# Pressure required for a given volume per atom in MgPbSeS (R3m)

For MgPbSeS (R3m), the pressure is varied until the volume per atom comes to 25.7 Å³ within 0.2 Å³. Method: PBE, program: GPAW. Calculations can be carried out at 0, 2, 4 and 6 GPa and at no other settings.

A first run at 0 GPa gives 28.2 Å³. Because pressure lowers the volume per atom, and the value obtained so far is too high, the search was moved to 2 GPa. This run gave 26.8 Å³. A straight line through the last two runs reaches the target at about 3.6 GPa. The nearest available setting, 4 GPa, gives 25.8 Å³. This is within the tolerance, and the search ends.